Target: band gap equal to 0.434 eV within 0.100 eV, among 11 crystals of three elements. Method r2SCAN, code VASP 6.6.1, one candidate per run. The structures had been relaxed with PBEsol beforehand. Mean atomic mass is available for all candidates beforehand:

| candidate | structure | mean atomic mass (u) |
|---|---|---|
| La2Sn5Pb | Pmmm | 134.8 |
| Si8SnC3 | Cm | 31.6 |
| VFeC | P3m1 | 39.6 |
| Mg2AsI | P3m1 | 62.6 |
| VInO4 | I4_1/a | 38.3 |
| FeCo4Pd | Cm | 66.3 |
| TiZnO3 | R3c | 32.2 |
| Nb4CoSi | P4/mcc | 76.4 |
| TlBiS2 | P6_3/mmc | 119.4 |
| Na3SbO4 | P2/c | 31.8 |
| NbSbO4 | Cmmm | 46.4 |

Previous results for crystals of three elements say that a higher mean atomic mass mostly means a smaller band gap, at least within this group. The search relies on that.

The first run, for La2Sn5Pb, gives 0.000 eV. Since the value is too low, a lower mean atomic mass is needed. Nb4CoSi, with 76.4 u, gives 0.000 eV. That is below target. Next is FeCo4Pd, with a lower mean atomic mass of 66.3 u. Result: 0.000 eV. Below target, so the next candidate has a lower mean atomic mass: NbSbO4 at 46.4 u. It gives 0.392 eV. This crystal meets the target within the tolerance. Total: four runs.